The task is to find, among 11 films with (0001) faces, one whose ionisation energy equals 8.26 eV within 0.10 eV. Each candidate is calculated in turn with GPAW 26.7.0 at the HSE06@PBE level. The calculations were performed on structures previously relaxed at the PBEsol level.

In the following table, the band gap known from earlier calculations is shown for each candidate.

| candidate | crystal structure | film | band gap (eV) |
|---|---|---|---|
| AlGaO3(0001) | R-3 | 17.7 Å | 5.60 |
| GaInO3(0001) | R-3 | 9.4 Å | 3.48 |
| Si3N4(0001) | – | 7 Å, N at the surface | 3.35 |
| GeO2(0001) | P3_121 | 9.5 Å | 5.41 |
| YOF(0001) | R-3m | 6.3 Å | 6.25 |
| Mg2Pt3O8(0001) | R-3m | 4.8 Å | 3.41 |
| Y2O3(0001) | R-3c | 10.0 Å | 3.80 |
| Si3Cl(0001) | – | 10 Å, H-capped, Cl at the surface | 1.35 |
| In2O3(0001) | R-3c | 14.5 Å | 2.68 |
| Al2O3(0001) | R-3c | 6.5 Å | 6.81 |
| Al8In2O15(0001) | – | 11 Å, In at the surface | 3.69 |

In earlier results for films with (0001) faces, the band gap and the ionisation energy mostly rise together: a larger band gap is accompanied by a higher ionisation energy. The choice of candidates follows this trend. The first candidate is GaInO3(0001), and its ionisation energy comes out as 7.66 eV. As the value lies below the target, Y2O3(0001) is selected, having a larger band gap of 3.80 eV. It gives 4.79 eV. Contrary to the rule of thumb, the result for Y2O3(0001) moved away from the target. The band gap is therefore not a sufficient guide, and the search is continued. Since the result is too low, a larger band gap is required. The candidate Al2O3(0001) (6.81 eV) gives 8.32 eV. The search is ended here, since this crystal is the one sought. It was found after three runs.